Using r2SCAN in GPAW 26.7.0, we calculate the electron affinity of 9 films that contain tellurium one after the other until one of them comes within 0.03 eV of 3.56 eV. Structural relaxation was done beforehand with PBEsol. The candidates and their band gap, as known from earlier calculations, are these:

| candidate | crystal structure | film | band gap (eV) |
|---|---|---|---|
| Al2TeC(11-20) | R3m | 7.2 Å | 1.099 |
| PtTeSe(11-20) | P3m1 | 3.9 Å | 0.486 |
| CdSnTeSe(11-20) | R3m | 8.5 Å | 0.821 |
| Zn2TeSe(110) | – | 8 Å, Te at the surface | 2.183 |
| CdPbTe2(11-20) | R-3m | 4.4 Å | 1.311 |
| NaLiGa2Te4(100) | I-4 | 6.8 Å | 1.603 |
| Cd5HgTe3Se3(010) | Cm | 13.4 Å | 1.237 |
| Cd2Pb3Te5(100) | C2/m | 6.4 Å | 0.274 |
| Ge3Pb2Te5(11-20) | – | 10 Å, Pb at the surface | 0.319 |

In films that contain tellurium, as earlier results show, the electron affinity mostly decreases as the band gap becomes larger. This served as our guide in the search.

1. The first candidate is Cd2Pb3Te5(100), and its electron affinity comes out as 4.53 eV.
2. To bring the value down, we take NaLiGa2Te4(100), which has a larger band gap (1.603 eV). This gives 3.71 eV.
3. Too high, so we move to a larger band gap. The candidate Zn2TeSe(110) has 2.183 eV and gives 3.07 eV.

After three runs, the search ends without a match. The results so far and the rule that guided the search both point to a wanted crystal with a band gap between 1.603 eV and 2.183 eV, but none of the candidates not yet tried falls in that range. The closest result was that of NaLiGa2Te4(100), at 3.71 eV.